At which biaxial strain in the (010) plane does the strain normal to the plane of Hf3NbN4 (C2/m) come to 1.909 %, to within 0.200 %? This is answered here by PET-OMat-S calculations using UPET. Only the settings -2.4, -1.2, +1.2 and +2.4 % can be used for runs.

At +1.2 %, a value of −0.890 % is obtained. The current value being too low, the next setting is taken on the side indicated by the fact that a crystal that is stretched in a plane usually gets thinner across it. At −2.4 %, 1.923 % is found. The tolerance is met, and no further runs are needed. In all, two runs were made. Interpolating between the runs, a value of exactly 1.909 % is expected at about −2.38 %.